Which of the crystals of space group R3m has the wanted elastic constant C33

This section searches 14 crystals of space group R3m for an elastic constant C33 of 158 GPa, with a tolerance of 5 GPa. The calculations use EAM in LAMMPS and proceed candidate by candidate. Previous calculations supply the volume per atom for all candidates. They are listed below.

```
candidate      volume per atom (Å³)
CoCu2Pt2                       12.6
Al3NiAg                        15.7
CoNi2Pt2                       12.4
Ta2Co9W                        12.2
AlCu2Ag2                       15.1
Cu4Ag3Pt                       14.3
Co2Cu4Pt                       12.0
Fe2Co2Ni2PdPt                  12.1
Co3NiCu                        11.2
CoCu2Ag2                       14.2
Co2NiCu2                       11.4
CoNi2Pd2                       12.8
CoCu2Pt                        12.3
Fe2Co3Pt3                      12.7
```

Among crystals of space group R3m, a larger volume per atom has in earlier results mostly gone together with a lower elastic constant C33. The search draws on this tendency.

The search starts with Ta2Co9W. The result is 336 GPa. Since the value is too high, the next candidate should have a larger volume per atom. For AlCu2Ag2 (15.1 Å³), the result is 160 GPa. This lies within the tolerance. This crystal is the one that was sought.